Selection of crystals that contain boron by shear modulus

The objective is to find, among 10 crystals that contain boron, a crystal whose shear modulus is 40.0 GPa within 3.0 GPa. Each candidate is calculated separately with PET-OMAD-S in UPET 0.3.1. The following table summarises the formation energy of the candidates, taken from earlier calculations.

```
candidate  structure  formation energy (eV/atom)
GaBSbAs         Immm                       0.729
AlB2AsP2        P3m1                      -0.147
Ga2BSb3         P3m1                       0.172
In3BN4         P-43m                      -0.072
SrB2C2        I4/mcm                      -0.311
GaInB2N4        P3m1                      -0.247
AlB5Sb6         P3m1                       0.366
Ga2BP3          P3m1                      -0.205
GaB3P4         P-43m                      -0.235
AlGaBP3         P3m1                      -0.241
```

For crystals that contain boron, earlier results indicate that the shear modulus is mostly lower where the formation energy is higher. This trend is used to select the next candidate.

The search begins with In3BN4. Its shear modulus is calculated as 85.6 GPa. The result lies above the target, so AlB5Sb6 is taken next because of its higher formation energy of 0.366 eV/atom. It gives 50.1 GPa. Since the result exceeds the target, the next candidate should have a higher formation energy. This is GaBSbAs (0.729 eV/atom), which gives 25.9 GPa. The search is closed without a match. Based on the results obtained and the rule used to guide the search, the desired crystal should have a formation energy between 0.366 eV/atom and 0.729 eV/atom, but none of the remaining candidates falls in that range. The closest result was that of AlB5Sb6, at 50.1 GPa.